Among 13 chlorine-doped crystals, one with a change in volume per atom of 0.68 %, within 0.10 %, was to be found. Candidates were calculated one at a time with PBEsol in VASP 6.6.1. Earlier calculations have already provided the distance to the site's neighbours of every candidate. These values are listed here:

```
candidate   crystal structure                                                               defect  mean distance to neighbours (Å)
MgZnS2                  P-4m2  Cl-doped, +1.5% biaxial strain in the (001) plane, cell of 32 atoms                             2.62
CdSe              zinc blende                                           Cl-doped, cell of 32 atoms                             2.79
HfTi3O8                  C222                                           Cl-doped, cell of 36 atoms                             2.43
Nb2SnC               P6_3/mmc                                           Cl-doped, cell of 32 atoms                             2.35
Hf3AlN                   Cmcm                                           Cl-doped, cell of 30 atoms                             2.42
PtSnTe2S2                  Cm                                           Cl-doped, cell of 24 atoms                             2.74
Zn3SeS2                  P3m1                                           Cl-doped, cell of 24 atoms                             2.54
Mg4ZnO5                  Immm                                           Cl-doped, cell of 50 atoms                             2.38
MgZnCdTe3              P6_3mc                                           Cl-doped, cell of 36 atoms                             2.91
K2Se                   I4/mmm  Cl-doped, +1.5% biaxial strain in the (001) plane, cell of 24 atoms                             3.44
CdS               zinc blende                                           Cl-doped, cell of 32 atoms                             2.76
VAg3Se3S                  R3m                                           Cl-doped, cell of 32 atoms                             2.62
Re3MoTe4S4                R3m                                           Cl-doped, cell of 24 atoms                             2.39
```

Among chlorine-doped crystals, earlier results indicate that the change in volume per atom is mostly smaller where the distance to the site's neighbours is larger. This served as a guide in the search. The first candidate taken was Cl-doped Zn3SeS2, and its change in volume per atom came out as 2.92 %. The result exceeded the target, and Cl-doped MgZnCdTe3, whose distance to the site's neighbours was 2.91 Å, was chosen for its larger distance to the site's neighbours. It gave 0.68 %. The target of 0.68 % is met within the tolerance, so this crystal is the one that was sought.